Our target is a maximum zone-centre phonon frequency without LO shift of 333 cm⁻¹, within 20 cm⁻¹, among 16 crystals of four elements. Candidates are calculated one at a time with LDA in CP2K. The bulk modulus of each candidate is known from earlier calculations and is listed below.

| candidate | bulk modulus (GPa) |
|---|---|
| Ga2CuPS2 (I-4m2) | 92.54 |
| AgBiSbI (R3m) | 40.85 |
| GaIn3Sb2As2 (Pmm2) | 54.12 |
| Sc2AlInN4 (P2/m) | 224.44 |
| AlBSbAs (Pmm2) | 83.57 |
| ZnSiGe2Te2 (R3m) | 44.22 |
| ZnCd4Se2S3 (Imm2) | 63.55 |
| GaIn3BiAs3 (Amm2) | 53.28 |
| GaIn2Sb2P (I-4m2) | 56.12 |
| Al4TeSeS2 (P3m1) | 32.62 |
| AlInBiAs (R3m) | 52.48 |
| GaTlTeSe (R3m) | 31.06 |
| CaHgSO (P6_3mc) | 75.48 |
| Al3BiSbAs (P3m1) | 56.80 |
| AlGaSbAs (I2_12_12_1) | 64.17 |
| AlInCdO4 (R3m) | 170.92 |

We are guided by earlier results for crystals of four elements, in which a higher bulk modulus mostly came with a higher maximum zone-centre phonon frequency without LO shift.

For GaTlTeSe, the first candidate, we obtain 239 cm⁻¹.

To bring the result up, we pick a crystal with a higher bulk modulus, namely ZnCd4Se2S3 (63.55 GPa), and obtain 320 cm⁻¹.

This is close enough to 333 cm⁻¹ to satisfy the tolerance, and we take this crystal as the result.